The search covers 12 crystals of space group C222, with a target maximum zone-centre phonon frequency without LO shift of 580 cm⁻¹ and a tolerance of 30 cm⁻¹. Calculations are made with MACE-MPA-0 in MACE, one candidate at a time.

For each candidate, the volume per atom from previous calculations is shown in the table below.

| candidate | volume per atom (Å³) |
|---|---|
| GeC2O6 | 10.766 |
| Hf2SnO6 | 24.685 |
| Al8CoCu2Pt | 14.945 |
| CdAuSn8 | 27.146 |
| ScGe2Sb3Se8 | 25.982 |
| AuPdSn4Sb4 | 26.196 |
| Ge3Sn9O16 | 15.746 |
| Al8Cu2PtRh | 15.416 |
| HfTiNb2O8 | 13.109 |
| Zr2HfTiSe8 | 26.729 |
| Zr2WMoSi8 | 14.990 |
| CuSn8Sb | 27.016 |

In choosing among the candidates, use is made of the observation that, for crystals of space group C222, a larger volume per atom mostly goes with a lower maximum zone-centre phonon frequency without LO shift. First, CuSn8Sb is calculated. Its maximum zone-centre phonon frequency without LO shift is 135 cm⁻¹. Too low. A smaller volume per atom is chosen next, that of Ge3Sn9O16 (15.746 Å³), which yields 546 cm⁻¹. The linear estimate based on the last two results is a volume per atom of 14.814 Å³. Al8CoCu2Pt, with 14.945 Å³, is the closest candidate left, and 331 cm⁻¹ is obtained. The value for Al8CoCu2Pt departs from the target despite the rule of thumb, indicating that the volume per atom is not decisive by itself. The search proceeds. Since the value is too low, GeC2O6 is calculated next for its smaller volume per atom of 10.766 Å³. The result is 1123 cm⁻¹. A straight line through the last two results puts the target at a volume per atom of about 13.631 Å³. HfTiNb2O8 comes nearest among those left (13.109 Å³) and gives 567 cm⁻¹. The search among the crystals ends here, since this one fulfils the condition.